The goal is a maximum zone-centre phonon frequency without LO shift of 731 cm⁻¹, within 20 cm⁻¹, among 11 crystals that contain fluorine. We calculate candidates one by one with LDA in the unnamed code.

Earlier calculations give the mean nearest-neighbour distance for every candidate, as the following table shows.

| candidate | structure | mean nearest-neighbour distance (Å) |
|---|---|---|
| CaSiF6 | Fm-3m | 1.745 |
| CaHfF6 | Fm-3m | 2.010 |
| CaZrF6 | Fm-3m | 2.020 |
| CaTiF6 | Fm-3m | 1.895 |
| H4NF | P6_3mc | 1.148 |
| CuRhF8 | Imm2 | 1.800 |
| CaF2 | fluorite | 2.306 |
| Cs2HgF4 | I4/mmm | 2.397 |
| La2I3F3 | Amm2 | 2.648 |
| RbAgF3 | cubic perovskite | 2.305 |
| CaSnF6 | Fm-3m | 1.987 |

We choose candidates using a trend from earlier results for crystals that contain fluorine: where the mean nearest-neighbour distance is larger, the maximum zone-centre phonon frequency without LO shift is mostly lower.

1. Our first calculation, for RbAgF3, yields 478 cm⁻¹.
2. Since the value is too low, we try CaZrF6, which has a smaller mean nearest-neighbour distance (2.020 Å). It gives 646 cm⁻¹.
3. From the last two points, a straight line gave about 1.876 Å for the mean nearest-neighbour distance at the target. CaTiF6, with 1.895 Å, was nearest among those left and gave 669 cm⁻¹.
4. This is too low, so we move to a crystal with a smaller mean nearest-neighbour distance: CuRhF8, with 1.800 Å. It gives 695 cm⁻¹.
5. A straight line through the last two results puts the target at a mean nearest-neighbour distance of about 1.668 Å. Of the crystals left, CaSiF6 comes nearest, with 1.745 Å. It gives 727 cm⁻¹.

That makes this crystal the one we want, and we stop here.